**Searching crystals that contain platinum for a chosen density**

The question here is which of 14 crystals that contain platinum has a density of 14.43 g/cm³, within 0.30 g/cm³. The density is calculated one candidate at a time with SevenNet-l3i5 in SevenNet 0.13.0. Each candidate's mean atomic mass is known in advance and appears in the table below.

| candidate | structure | mean atomic mass (u) |
|---|---|---|
| Hf2CuPt | P4/mmm | 153.90 |
| Ni3Pt2MoSi6 | P4mm | 69.22 |
| VCo2PtSi2 | P2_1/m | 70.01 |
| PtIr2RuSi4 | Pm | 99.12 |
| MnCo9Pt2 | P-3m1 | 81.29 |
| PtMoSe4 | Cmmm | 101.15 |
| NiPd2PtGe4 | Pm | 94.64 |
| PtIrW2 | Pmm2 | 188.75 |
| Fe2CoPt | Pmmm | 91.43 |
| CoNiPt2Ge4 | Pm | 99.79 |
| Zn3Pt3SnSb | Pmm2 | 127.73 |
| Al6Co2Pt | P4/mmm | 52.76 |
| Pt2SiGe | Pmma | 122.72 |
| ZrPtSi | Pnma | 104.80 |

For crystals that contain platinum, previous calculations suggest that a higher mean atomic mass usually goes together with a higher density. The search made use of this trend.

PtIr2RuSi4 is calculated first, with a result of 11.46 g/cm³.

The result lies below the target, so Zn3Pt3SnSb is tried next, as its mean atomic mass is higher (127.73 u). It gives 12.33 g/cm³.

This is too low, so the next candidate has a higher mean atomic mass: Hf2CuPt, with 153.90 u. It gives 14.38 g/cm³.

This is within the tolerance of the target, so this crystal is the one that was looked for.